A minimum direct gap of 3.44 eV, within 0.10 eV, was sought among 11 crystals that contain zirconium by calculating one candidate at a time with PBEsol in VASP. Prior to these calculations, the structures were relaxed with r2SCAN.

The following table gives the known mean atomic mass of every candidate.

| candidate | mean atomic mass (u) |
|---|---|
| BaZrO3 (cubic perovskite) | 55.3 |
| ZrIn2PbO6 (R32) | 62.4 |
| BaSrZr2O6 (Pmm2) | 50.3 |
| ZrCoBi (half-Heusler) | 119.7 |
| BaZrO3 (I4/mcm) | 55.3 |
| ZrSi2GeO8 (P3) | 29.0 |
| ZrSnO3 (P4mm) | 51.6 |
| ZrSiC2 (P6_3mc) | 35.8 |
| Ba3Zr2S7 (I4/mmm) | 68.2 |
| KLaZr2O6 (Pmm2) | 45.6 |
| ZrHf2TiO8 (R3m) | 52.0 |

For crystals that contain zirconium, earlier results indicate that the minimum direct gap is mostly smaller where the mean atomic mass is higher. This was taken into account when the candidates were chosen.

First, ZrCoBi was calculated, yielding a minimum direct gap of 1.71 eV.

Too low a result led to the choice of a crystal with a lower mean atomic mass, namely Ba3Zr2S7 (68.2 u), which yielded 0.73 eV.

The result for Ba3Zr2S7 moved away from the target, contrary to the rule of thumb, so the mean atomic mass does not alone determine the outcome. The search was continued. As the value fell short of the target, ZrSi2GeO8, whose mean atomic mass is lower at 29.0 u, was calculated next and gave 4.70 eV.

Drawing a straight line through the last two results gives a mean atomic mass of about 41.4 u. Calculation of KLaZr2O6, the nearest remaining candidate at 45.6 u, yielded 3.40 eV.

The result matches the target of 3.44 eV, and the search among the crystals was ended.